# Adjustment of uniaxial strain along z to reach the required energy above the undeformed crystal of TiC (rock salt)

Calculations with r2SCAN in the unnamed plane-wave code were run to find the uniaxial strain along z that brought the energy above the undeformed crystal of TiC (rock salt) to 7.4 meV/atom within 0.8 meV/atom. Runs were restricted to -3, -2.5, -2, -1.5, -1 and −0.5 %.

The search started at −1 %, which gave 1.7 meV/atom. The last result was too low. The next setting, −2 %, was chosen on the side indicated by the fact that the energy rises as the crystal is deformed further. It gave 7.2 meV/atom. The tolerance was met, and the search ended here.